The aim here is to find, among 13 crystals of the NiAs type, one with a maximum atomic spin moment of 4.078 μB to within 0.080 μB. Each candidate is calculated in turn using r2SCAN in VASP 6.6.1.

The table below summarizes what earlier calculations give for the volume per atom of each candidate.

```
candidate  volume per atom (Å³)
CoPd                     13.117
FeTe                     19.952
FeGe                     13.613
CoAg                     14.385
MnBi                     24.350
MnAs                     17.348
CoNi                     10.579
MnP                      14.019
CrSb                     21.137
CrAs                     16.999
MnSb                     21.647
CoPt                     13.409
CrTe                     23.778
```

Looking at earlier results for crystals of the NiAs type, a larger volume per atom usually comes with a larger maximum atomic spin moment. The search makes use of this. Our first calculation, for MnP, yields 3.071 μB. The value falls short, so we move to CrSb, with a larger volume per atom of 21.137 Å³, and obtain 3.378 μB. Too low, so a larger volume per atom is called for. The next choice is MnBi, at 24.350 Å³, and it yields 4.067 μB. So this crystal is the one sought, found in three runs.